Calculations with AM05 in VASP 6.6.1 were used to find the pressure that brings the product of resistivity and mean free path of MoP (WC type) to 10.981 ×10⁻¹⁶ Ω m² within 0.010 ×10⁻¹⁶ Ω m². Within this data set, the setting takes the values 0, 2, 4 and 6 GPa only.

The initial calculation at 2 GPa yields 10.948 ×10⁻¹⁶ Ω m². As the value is below the target and its dependence on the setting is not yet known, a further run was made at 4 GPa, yielding 10.891 ×10⁻¹⁶ Ω m². The last two results, connected by a straight line, meet the target at about 0.8 GPa. At 0 GPa, the closest available setting, the result is 11.000 ×10⁻¹⁶ Ω m². Neither 0 GPa nor 2 GPa, which are neighbouring settings, gives a result within the tolerance of the target, although the target of 10.981 ×10⁻¹⁶ Ω m² lies between their results. The closer of the two is 0 GPa, at 11.000 ×10⁻¹⁶ Ω m². The target would be reached at about 0.7 GPa on a straight line between them.

Table of all runs, in order of execution:

```
pressure (GPa)  resistivity × mean free path (×10⁻¹⁶ Ω m²)
2                                                   10.948
4                                                   10.891
0                                                   11.000
```